**The Young's modulus of crystals that contain titanium: selecting a candidate with a desired value**

Which of 10 crystals that contain titanium has a Young's modulus of 108 GPa, to within 10 GPa? To answer this, the Young's modulus is calculated with PET-OMat-S in UPET for one candidate at a time.

The formation energy of each candidate is known from earlier calculations and is listed below.

```
candidate         formation energy (eV/atom)
Zr2Ti3N5 (C2/m)                        -1.74
Ti2NiWSi4 (Pm)                         -0.39
Ti2C (Fd-3m)                           -0.67
TiVCrN3 (P3m1)                         -1.08
HfTiCuSb3 (Pmm2)                       -0.30
TiCuPbH6 (F-43m)                        0.23
MgTiBi2S6 (R3)                         -0.80
ZrTiSi (P-62m)                         -0.77
Hf2TiNiSi4 (Pm)                        -0.53
TiGa2Ag (P-6m2)                        -0.20
```

Among crystals that contain titanium, a higher formation energy has in earlier results mostly gone together with a lower Young's modulus. The search draws on this tendency. For Ti2C, the first candidate, the calculation yields 169 GPa. The result lies above the target. A candidate with a higher formation energy is therefore selected, namely HfTiCuSb3, at -0.30 eV/atom, and its calculation yields 114 GPa. With this value, the crystal meets the target of 108 GPa and the search is complete after two runs.